### Finding the biaxial strain in the (001) plane that gives Ti5Nb2NiSi8 (Pm) its target density

At which biaxial strain in the (001) plane does the density of Ti5Nb2NiSi8 (Pm) hit 4.83 g/cm³, within 0.01 g/cm³? We find out by running PET-OMat-S calculations in UPET. The settings available for runs are -1, 0, +1 and +2 %, and only those.

We start at 0 % and get 4.92 g/cm³.

So far the result is too high. We know that stretching a crystal usually lowers its density, so that points to +2 % as the next setting. It gives 4.83 g/cm³.

That is inside the tolerance, so the search stops here after two runs.